The aim is to find the biaxial strain in the (0001) plane at which the minimum optical phonon frequency of MoN (WC type) reaches 419.2 cm⁻¹, to within 5.0 cm⁻¹. This is determined from calculations with PBE in CP2K. Runs can be carried out at -3, -1.5, 0, +1.5 and +3 %, and nowhere in between.

Starting at 0 %, the result is 478.2 cm⁻¹. The result exceeds the target, and a second point is needed to see which way to go. At −3 % the value is 514.8 cm⁻¹. Reversing direction, the next run at +1.5 % gives 451.4 cm⁻¹. A linear estimate from the last two runs puts the target at roughly +3.8 %. The closest setting available is +3 %, and it gives 421.0 cm⁻¹. That is close enough to the target of 419.2 cm⁻¹, and the search stops after four runs.